At which share of Pb replaced by Sn does PbSe (rock salt) attain a density of 7.94 g/cm³, within a tolerance of 0.10 g/cm³? Calculations with PBEsol in GPAW 26.7.0 are used to answer this. Runs can be carried out at 0, 25, 50, 75 and 100 % only.

A first calculation is carried out at 75 %. It gives 6.85 g/cm³. The result lies below the target. To establish which way the value moves, a further run is made at 100 %. It yields 6.29 g/cm³. From the last two points, a linear estimate puts the target at roughly 26 %. Using 25 %, the nearest available setting, the calculation gives 7.88 g/cm³. As this lies within the tolerance, the search terminates here.